Finding the right shear strain between [110] and [001] for a chosen band gap in Cu2ZnSnSe4 (I-42m)

The goal is a band gap of 0.516 eV for Cu2ZnSnSe4 (I-42m), give or take 0.006 eV. The question is what shear strain between [110] and [001] gets there. We use HSE06 calculations in VASP to find out. A separate method, r2SCAN, was used earlier to relax the crystal structures. Runs were possible at a fixed set of settings only. These were 0, +2.25, +4.5 and +6.75 %.

We start at 0 %. The result is 0.631 eV. With +2.25 %, the value is 0.606 eV. This setting comes next because the first run, at one end of the range, gave a value that was too high. Only one side was left to try.

We keep going the same way, to +6.75 %. That gives 0.514 eV. This is close enough to the target of 0.516 eV. The search stops after three runs.